**Tuning the mean nearest-neighbour distance of Si5GeN8 (Pm) by biaxial strain in the (001) plane**

The question considered here is the biaxial strain in the (001) plane at which Si5GeN8 (Pm) attains a mean nearest-neighbour distance of 1.756 Å, with a tolerance of 0.001 Å. Calculations with GFN1-xTB, carried out in tblite, are used to answer it. Calculations are available only at -3.6, -2.4, -1.2 and 0 %.

At 0 %, the starting point, the calculation gives 1.774 Å.

Because stretching a crystal usually moves its atoms apart, a value that is too high points to -2.4 % as the next setting. This run gives 1.763 Å.

A straight line through the two most recent results suggests the target near -3.9 %. The closest available setting is at -3.6 %, and there the value is 1.756 Å.

This lies within the tolerance, and no further runs are required.